The question here is which pressure gives Cs2Pb2I3Cl3 (Pmm2) a lattice parameter c of 8.6721 Å, within 0.0200 Å. I calculated it with PBE in GPAW. The only settings available for runs are 0, 0.5, 1 and 1.5 GPa.

I started at 0 GPa, which gives 8.7181 Å.
The result so far is too high. Since pressure usually shortens the lattice parameters, I moved to 1 GPa, which gives 8.5750 Å.
From a linear estimate over the last two runs, the target should be near 0.32 GPa. The nearest setting I can use is 0.5 GPa: 8.6389 Å.
No available setting hits the target. The results for 0 GPa and 0.5 GPa bracket 8.6721 Å, yet both miss the tolerance. I note 0.5 GPa as the closest, at 8.6389 Å, and a linear interpolation puts the target at roughly 0.29 GPa.

All runs mentioned so far, in the order I made them:

```
pressure (GPa)   c (Å)
0               8.7181
1               8.5750
0.5             8.6389
```